Matching a target minimum direct gap within crystals that contain indium

Which of 11 crystals that contain indium has a minimum direct gap of 2.40 eV, within 0.10 eV? We calculate the minimum direct gap one candidate at a time with r2SCAN in GPAW 26.7.0. Before these calculations, PBEsol relaxes all crystal structures. The following table gives the known mean atomic mass for each candidate.

```
candidate   structure  mean atomic mass (u)
In3As2P          P3m1                 87.55
GaInO3            R3m                 46.51
Ga2InAsP2        P3m1                 65.19
ScAlGaInO6         Cm                 35.25
Al2GaInN4       P-42m                 36.82
AlGaIn2S5O         Cm                 50.26
LuGa2InO6          R3                 52.52
Al2InP3          P3m1                 43.62
In2AsP            R3m                 83.88
InBN2            P3m1                 38.41
AlIn2N3            R3                 49.77
```

Among crystals that contain indium, a higher mean atomic mass mostly goes with a smaller minimum direct gap, according to earlier results. The search uses this to pick candidates. Our first calculation, for AlGaIn2S5O, yields a minimum direct gap of 1.23 eV. Too low. We therefore turn to ScAlGaInO6, whose mean atomic mass is lower at 35.25 u, and obtain 3.66 eV. The linear estimate through the last two points is a mean atomic mass of 43.03 u. The nearest candidate still open is Al2InP3, with 43.62 u. The result is 2.47 eV. The result identifies this crystal as the one sought, which completes the search.